## Determination of the biaxial strain in the (0001) plane at which GeSiC2 (P3m1) attains a specified density

For GeSiC2 (P3m1), the biaxial strain in the (0001) plane is to be found at which the density equals 4.499 g/cm³ within 0.010 g/cm³. Runs are made with PBEsol in Quantum ESPRESSO. Calculations are available only at the settings -1, 0, +1 and +2 %.

The initial run is carried out at 0 % and gives 4.668 g/cm³. So far the value is too high. It is known that stretching a crystal usually lowers its density, and the search is therefore moved to +1 %, where 4.586 g/cm³ results. A linear estimate from the last two results places the target near +2.1 %. The closest setting available is +2 %, which yields 4.505 g/cm³. The result agrees with the target, 4.499 g/cm³, to within the tolerance. The search is therefore stopped.